Target: a Debye temperature of 234.50 K ± 7.00 K, sought among 13 crystals that contain hafnium. Each candidate is a separate PET-OMat-S calculation in UPET 0.3.1. Previous calculations supply the mean nearest-neighbour distance of each candidate, shown in the table that follows.

| candidate | mean nearest-neighbour distance (Å) |
|---|---|
| ScHfSn (P4/nmm) | 3.01 |
| Hf2SiPbO8 (Imm2) | 1.93 |
| Zr2HfSn3N8 (C2/m) | 2.14 |
| KLaHf2O6 (Pmm2) | 2.19 |
| Zr2Hf2CN3 (R-3m) | 2.27 |
| Zr2HfTiN4 (Cm) | 2.22 |
| HfVSiC (R3m) | 2.25 |
| HfMn3Fe3Ge6 (P2) | 2.53 |
| Hf5P2CN2 (Cm) | 2.30 |
| ZrHfTaNbO8 (Cmm2) | 2.05 |
| HfNiGe (P6_3mc) | 2.51 |
| Hf2TiNbO8 (Pmmm) | 2.04 |
| HfTi2V2Si3 (Pmmm) | 2.59 |

The choice was guided by earlier results for crystals that contain hafnium: where the mean nearest-neighbour distance is larger, the Debye temperature is mostly lower.

First candidate: HfVSiC, 356.85 K. Too high. Moving to a larger mean nearest-neighbour distance, the search takes HfTi2V2Si3, at 2.59 Å, which returns 395.32 K. Contrary to the rule of thumb, HfTi2V2Si3 ended up further from the target. Evidently mean nearest-neighbour distance is not all that counts. The search goes on. To bring the value down, a candidate with a larger mean nearest-neighbour distance is needed. ScHfSn, whose mean nearest-neighbour distance is 3.01 Å, gives 235.83 K. The result lies within the tolerance, which makes this the crystal being looked for.